Picking from crystals of space group R3m that contain carbon a crystal with the right mean nearest-neighbour distance

The question was which of 11 crystals of space group R3m that contain carbon has a mean nearest-neighbour distance of 2.2456 Å, to within 0.0100 Å. I calculated the mean nearest-neighbour distance for one candidate at a time with LDA in SIESTA. Here are the candidates with their mean atomic mass, which we already know:

| candidate | mean atomic mass (u) |
|---|---|
| TaSnPbC | 130 |
| TiRuCN | 44 |
| NbSiSnC | 63 |
| Ti7TaC4 | 47 |
| Ti2Si3Sn2C3 | 45 |
| Nb2Si3GeC4 | 39 |
| HfSi6Ge3C4 | 44 |
| Si3Sn2C3 | 45 |
| GePbSeC | 93 |
| ZrMoCN | 53 |
| GePb2C | 125 |

Past results for crystals of space group R3m that contain carbon show the mean atomic mass and mean nearest-neighbour distance rising together for the most part, with a higher mean atomic mass generally meaning a larger mean nearest-neighbour distance. That shaped the order of the search. For NbSiSnC, the first candidate, the mean nearest-neighbour distance came out as 2.1416 Å. That is too low, so the next candidate had a higher mean atomic mass: GePbSeC, at 93 u. It gave 2.2051 Å. With the result too low, I turned to GePb2C, which has a higher mean atomic mass (125 u), and obtained 2.4152 Å. I've come to the end of the search without finding a match. Going by the results so far and the rule we've been searching by, the crystal we want should have a mean atomic mass between 93 u and 125 u, but none of the candidates I haven't yet tried falls in that range. Over three runs in all, the nearest I got was GePbSeC, at 2.2051 Å.